### Screening crystals that contain selenium for a chosen minimum direct gap

The aim is to find, among 9 crystals that contain selenium, a crystal whose minimum direct gap is 0.28 eV to within 0.05 eV. Each candidate is calculated in turn with PBE using Elk 10.4.9. These calculations start from structures that had already been relaxed with PBEsol. Below are the candidates together with their mean atomic mass, which is known already.

```
candidate,mean atomic mass (u)
Cd2SeS (R3m),83.96
Pb2SeS (Pmmn),131.36
BaLi2Se2 (I4/mmm),61.83
Rb2CaHfSe4 (C2/m),88.17
Mg2SeS (R3m),39.91
MgZnSeS (P3m1),50.18
RbAu3Se2 (P-3m1),139.05
Na3LuCdSe4 (P-43m),74.69
Cd5TeSe2S2 (I-4m2),91.17
```

The choice of candidates is guided by earlier results for crystals that contain selenium, in which a higher mean atomic mass has mostly gone together with a smaller minimum direct gap. First up is MgZnSeS, with a result of 1.75 eV. That is too high, so the next candidate should have a mean atomic mass that is higher: Pb2SeS, with 131.36 u. It gives 0.27 eV. This is the one we were after, which ends the search after two runs.